What biaxial strain in the (001) plane gives H2C7S6 (P-1) the wanted band gap

For H2C7S6 (P-1) I look for the biaxial strain in the (001) plane that brings the band gap to 2.654 eV, give or take 0.009 eV, using DD-r2SCANH in VASP. Structure relaxation was done earlier, with r2SCAN+D3(BJ). I can only run the calculations at -3, -2, -1 and 0 %.

Starting point: 0 %, giving 2.696 eV. With the first run at an end of the range and its value too high, only settings on one side remain. I tried -2 % and got 2.597 eV.

The linear estimate from the last two runs is about -0.8 %. Nearest setting available: -1 %. Result: 2.654 eV. Close enough to 2.654 eV. I stop the search after three runs.

All runs described above are listed below in the order I made them.

```
strain (%)  band gap (eV)
0                   2.696
-2                  2.597
-1                  2.654
```